One at a time, candidates from 11 crystals of space group P-3m1 are calculated with LAK in VASP, until one shows a density of 4.729 g/cm³ within 0.100 g/cm³. The mean atomic mass of each candidate is already known and is listed below:

```
candidate  mean atomic mass (u)
Si5Ge                      35.5
K3NaTe2O8                  37.4
CaAl2C2                    23.6
HfSiO4                     45.1
K3NaSe2O8                  30.4
Sr3SeO2                    62.3
Cs2NaI3                   111.6
Y2O3                       45.2
Sc2InN3                    41.1
K3NaS2O8                   23.7
Cd3SeO2                    74.7
```

Earlier results for crystals of space group P-3m1 show that those with a higher mean atomic mass mostly have a higher density. This guides the choice of the next candidate.

Starting with K3NaSe2O8, the density comes out at 3.265 g/cm³. Too low, so Sr3SeO2 is tried next, with a higher mean atomic mass of 62.3 u. Its result is 4.766 g/cm³. With this result the target is met, and the search among the crystals is complete.